Finding the biaxial strain in the (0001) plane that gives Hg3TeSeS (P3m1) a chosen volume per atom

The question: at which biaxial strain in the (0001) plane does the volume per atom of Hg3TeSeS (P3m1) reach 31.94 Å³, within 0.05 Å³? Calculations with revPBE in SIESTA answer it. Runs are available only at -0.8, 0, +0.8 and +1.6 %.

First run: at 0 %, the result is 32.22 Å³. So far the value is too high. We know that stretching a crystal usually gives it more volume. The search therefore moves to -0.8 %. The result is 31.92 Å³. This falls within the tolerance. No further runs are needed.